## Search over share of Cl replaced by Br for the wanted maximum zone-centre vibration frequency of AgCl (rock salt)

For AgCl (rock salt), we are looking for the share of Cl replaced by Br that gives a maximum zone-centre vibration frequency of 150.87 cm⁻¹ within 3.00 cm⁻¹. Each run is a PBE calculation in the unnamed plane-wave code. Only 0, 25, 50, 75 and 100 % are open to us as settings for the runs.

First up is the run at 75 %, which gives 125.42 cm⁻¹. Since the value is too low and one run can't show the direction, we checked 50 % as well, which gives 140.61 cm⁻¹. Drawing a straight line through the last two results puts the target near 33 %. We ran the closest available setting, 25 %, and got 150.51 cm⁻¹. With that inside the tolerance, we can stop. The search used three runs altogether.